Task: find the strain along the line at right angles to a shortest lattice vector under uniaxial stress at which the film height of AsPTeSe2 (single layer) reaches 5.524 Å, within 0.006 Å. Calculations with PBE in VASP answer this. Permitted settings for the runs are 0, +1.5, +3 and +6 %. Intermediate values are not available.

A first calculation at 0 % yields 5.562 Å. The first run already used a setting at the end of the range, and its value came out too high. That leaves only the settings on one side of it, so the next run uses +3 %. It gives 5.490 Å. The last two runs, joined by a straight line, meet the target at roughly +1.6 %. The next run is at +1.5 %: 5.524 Å. That meets the target within the tolerance. The search stops here after three runs.